At which strain along [0001] under uniaxial stress does the band gap of Zn2Cd2SeS3 (P3m1) reach 1.112 eV, within 0.004 eV? We answer this with calculations using PBE+D4 in VASP. Runs can be done at 0, +0.5, +1 and +1.5 %, and at no other setting.

The first run, at 0 %, gives 1.164 eV. The result of the first run, made at the edge of the range of settings, was above the target. This leaves settings on one side only. Of these, +0.5 % is run next, with the result 1.138 eV. A straight line through the last two runs reaches the target at about +1.00 %. The nearest available setting is +1 %, and it gives 1.110 eV. This is within the tolerance, so the search ends.